Calculations with r2SCAN+D3(BJ) in VASP are used to find out at which strain along [100] under uniaxial stress the volume per atom of Hf3Te2 (I4/mmm) equals 24.624 Å³, within 0.010 Å³. Only the following settings are available for runs: 0, +0.75, +1.5 and +2.25 %.

The first run, at 0 %, gives 24.501 Å³.

At this stage the value is too low. Physics helps with the next step: stretching a crystal usually gives it more volume. We therefore choose +1.5 %, which gives 24.627 Å³. That is within the tolerance, and the search is complete.